For LiH2N (I-4), the biaxial strain in the (110) plane is sought that brings the minimum direct gap to 3.497 eV, within 0.010 eV, using PBEsol calculations in the unnamed code. Calculations are available only at -4.5, -3, -1.5 and 0 %.

A first calculation at 0 % returns 3.464 eV. Since the first run sat at the edge of the available settings and fell short of the target, the search can move in one direction only. -3 % comes next and yields 3.597 eV. The target sits between the runs at -3 % and 0 %. The run at -1.5 % in between gives 3.533 eV. The search ends without a match. The neighbouring settings -1.5 % and 0 % give results on either side of 3.497 eV, both outside the tolerance. 0 % comes closest, with 3.464 eV. Linear interpolation puts the target at about -0.7 %.